At which strain along [110] under uniaxial stress does the band gap of BeO (P4_2/mnm) come to 8.279 eV, within 0.007 eV? Calculations with MS0 in VASP 6.6.1 give the answer. Keep in mind that runs exist for -2, -1, 0, +1 and +2 % only.

Starting at 0 %, we obtain 8.235 eV. That is too low, and one run alone does not show which way to go, so a second run is made at +2 %. It gives 8.073 eV. A straight line through the two latest points meets the target at roughly -0.5 %, so the next run is at the nearest available setting, -1 %. It yields 8.263 eV. Right direction, not far enough. The next run is at -2 %, which gives 8.281 eV. Since this is within the tolerance, the search is complete. Between the runs, the value should pass exactly 8.279 eV at about -1.89 %, judging by interpolation.